Which of 16 films that contain arsenic has an ionisation energy of 4.5 eV, to within 0.1 eV? The ionisation energy is obtained candidate by candidate from PBE+D3(BJ) calculations in VASP 6.6.1. The calculations start from structures that had already been relaxed with PBE. The table below lists the band gap of each candidate, taken from earlier calculations.

\begin{tabular}{lrrr}
\hline
candidate & crystal structure & film & band gap (eV) \\
\hline
Al2InAsP2(010) & – & 12 Å, As at the surface & 1.0 \\
In3AsP2(100) & I-4m2 & 8.5 Å & 1.0 \\
Ga3Sb2As(100) & Imm2 & 8.6 Å & 0.7 \\
GaAlAs2(11-20) & R3m & 4.1 Å & 1.7 \\
Ga3SbAs2(010) & Imm2 & 12.5 Å & 0.5 \\
Al2AsP(11-20) & P3m1 & 11.9 Å & 1.6 \\
InAs(110) & zinc blende & 8.7 Å & 0.8 \\
Al4InAs2P3(010) & Cm & 6.0 Å & 0.5 \\
Ca4LiGaAs4(010) & Cm & 8.5 Å & 0.5 \\
In5AsP4(100) & Imm2 & 8.5 Å & 1.1 \\
Ga2InBiAs2(11-20) & P3m1 & 8.6 Å & 0.5 \\
GaAs(110) & zinc blende & 14.2 Å & 0.7 \\
Ga4InAs5(100) & Imm2 & 8.3 Å & 1.0 \\
Al2Ga2InAs5(010) & Cm & 4.1 Å & 1.7 \\
Ga2SbAs(11-20) & R3m & 8.5 Å & 0.8 \\
Na2LiGaAs2(110) & Cmce & 13.9 Å & 0.7 \\
\hline
\end{tabular}

In earlier work on films that contain arsenic, crystals with a larger band gap were mostly found to have a higher ionisation energy. The search uses this tendency to select candidates. For the first candidate, Ga3Sb2As(100), the calculation gives 4.7 eV. A result above the target calls for a crystal with a smaller band gap. The next candidate, Ga3SbAs2(010) (0.5 eV), gives 4.6 eV. With its result inside the tolerance, this crystal is the one sought, and no further candidates are examined.